The aim of this search is to find the thickness of a hydrogen-capped film with (001) faces at which the ionisation energy of Si (diamond) reaches 5.35 eV, within 0.05 eV. Each run is an HSE06@PBE calculation in GPAW 26.7.0. Before these calculations, the structures had been relaxed with a different method, PBEsol. No run can be made at settings other than 4.1, 8.2, 12.2 and 16.3 Å.

The starting point is 4.1 Å, and the result there is 6.13 eV.

Because the first run was made at an extreme setting and came out too high, every remaining choice lies on one side of it. The workflow therefore moves to 8.2 Å, and this run returns 5.52 eV.

Since the result moved toward the target but fell short, the next setting is 16.3 Å, further in the same direction. It gives 5.19 eV.

Since the results at 8.2 Å and 16.3 Å lie on either side of the target, the next run is placed between them, at 12.2 Å. It gives 5.33 eV.

This value matches 5.35 eV within the tolerance, which ends the search.

All of the runs from the steps above are collected here in the order they were carried out.

| thickness (Å) | ionisation energy (eV) |
|---|---|
| 4.1 | 6.13 |
| 8.2 | 5.52 |
| 16.3 | 5.19 |
| 12.2 | 5.33 |